Crystals that contain silicon: locating a crystal by its volume per atom

Question: which of 9 crystals that contain silicon has a volume per atom of 13.7 Å³, within 0.5 Å³? Volume per atom was calculated one candidate at a time with revPBE in GPAW 26.7.0.

Mean atomic mass is available for all candidates beforehand:

```
candidate              mean atomic mass (u)
ZnSiN2 (R3m)                           30.4
SiGe7 (P-43m)                          67.1
Si6SnPb (R3m)                          61.8
NiPtSi (half-Heusler)                  94.0
Si4Ge3 (C2/m)                          47.2
SiSn (P-3m1)                           73.4
Si2GeC (R3m)                           35.2
SiC (NiAs type)                        20.0
Si3Sn (P-3m1)                          50.7
```

For crystals that contain silicon, previous results show a trend: higher mean atomic mass, mostly larger volume per atom. The choice of candidates follows it.

1. Starting with SiSn, the volume per atom comes out as 28.1 Å³.
2. Too high, so next a crystal with a lower mean atomic mass: SiC (20.0 u), which gives 8.6 Å³.
3. Linear estimate from the last two points: mean atomic mass about 34.0 u. Nearest candidate left: Si2GeC at 35.2 u. Result: 15.7 Å³.
4. A straight line through the last two results puts the target at a mean atomic mass of about 30.9 u. The closest remaining candidate is ZnSiN2 (30.4 u), which gives 11.0 Å³.

Result after four runs: no hit. Based on the values so far and the search rule, the crystal being sought should have a mean atomic mass between 30.4 u and 35.2 u, but none of the untried candidates falls in that range. Closest was Si2GeC at 15.7 Å³.